Our search covers 10 crystals that contain aluminium. The target is a density of 6.89 g/cm³ with a tolerance of 0.30 g/cm³. Each step is one calculation with AM05 in VASP 6.6.1.

Each candidate comes with a known mean atomic mass, as listed here.

```
candidate            mean atomic mass (u)
Al3AsP2 (P3m1)                      36.30
AlCuO2 (P3m1)                       30.63
TiAlCuPt (F-43m)                    83.37
TiNbAl2Cu4 (P4/mmm)                 56.12
Al3GaFe2 (C2)                       43.73
MgAlNi6C2 (P4/mmm)                  42.75
AlInSe2 (Pmn2_1)                    74.94
LaLuAl2O6 (I-42m)                   46.38
AlAg7 (Fm-3m)                       97.76
ScAlN2 (P3m1)                       24.99
```

Among crystals that contain aluminium, a higher mean atomic mass has mostly gone with a higher density in earlier results. This helps us decide which candidate to try.

We start the search with TiAlCuPt and obtain 9.84 g/cm³. That is too high, so next we pick a crystal with a lower mean atomic mass: TiNbAl2Cu4, at 56.12 u. It gives 6.91 g/cm³. That is close enough to 6.89 g/cm³, and the search ends with this crystal.